The task: find which of 11 crystals that contain caesium reaches an isotopically pure lattice thermal conductivity at 300 K of 0.5 W/(m K), within 0.1 W/(m K), calculating one candidate at a time with PBEsol in VASP. The transverse speed of sound of the candidates, taken from earlier calculations, is listed below.

| candidate | transverse speed of sound (km/s) |
|---|---|
| Cs2PtBr6 (Fm-3m) | 1.124 |
| CsCaF3 (cubic perovskite) | 2.647 |
| CsKS (P4/nmm) | 1.536 |
| CsInS2 (R-3m) | 2.114 |
| Cs2PtCl6 (Fm-3m) | 1.263 |
| CsCdF3 (cubic perovskite) | 2.173 |
| CsLiSe (P4/nmm) | 1.730 |
| CsAlC2O6 (R-3) | 3.021 |
| Cs2GeCl6 (Fm-3m) | 1.349 |
| Cs2HgO2 (I4/mmm) | 1.274 |
| CsYSe2 (R-3m) | 2.147 |

Earlier results for crystals that contain caesium show that those with a higher transverse speed of sound mostly have a higher isotopically pure lattice thermal conductivity at 300 K. This guides the choice. The search starts with CsKS: 0.7 W/(m K). The value is too high, so Cs2HgO2 is tried next for its lower transverse speed of sound of 1.274 km/s. It gives 1.1 W/(m K). The result for Cs2HgO2 moved away from the target, against the rule of thumb, so the transverse speed of sound is not all that counts. The search goes on. With the result above the target, Cs2PtBr6 is selected next for its lower transverse speed of sound of 1.124 km/s. This yields 0.3 W/(m K). The last two results, joined by a straight line, suggest a transverse speed of sound of about 1.162 km/s. Among the rest, Cs2PtCl6 (1.263 km/s) is nearest. It gives 0.5 W/(m K). This crystal is the one looked for, found after four runs.